# Finding a target density among crystals that contain molybdenum

Using PET-OMat-S+D3(BJ) in UPET, we calculate the density of 12 crystals that contain molybdenum one by one until one reaches 8.938 g/cm³, within 0.100 g/cm³. Each candidate's mean atomic mass is known from the start and appears in the following table.

```
candidate          mean atomic mass (u)
WMoTeSe3 (Pmn2_1)                107.38
Na2MoSnO6 (R-3)                   35.66
WMoTe4 (C2/m)                    131.70
Mo4Se7S (P3m1)                    80.72
WMoS4 (R3m)                       68.01
WMoTe2Se2 (Imm2)                 115.49
W2Mo2Se5S3 (P3m1)                 87.55
WMoTe2S2 (P-6m2)                  99.85
W3MoSe8 (Pmm2)                   106.60
Mo2Se3S (P2/m)                    76.81
WMo4S10 (Cm)                      59.22
WMo3Se4S4 (P3m1)                  76.32
```

Earlier data on crystals that contain molybdenum show a tendency that helps here. Those with a higher mean atomic mass mostly also have a higher density, and the next candidate is chosen accordingly.

1. The first calculation, for WMoTe2Se2, gives a density of 8.619 g/cm³.
2. Because this is too low, we try WMoTe4, which has a higher mean atomic mass (131.70 u), and obtain 8.992 g/cm³.

That is within the tolerance of the target, and this crystal is the one we wanted.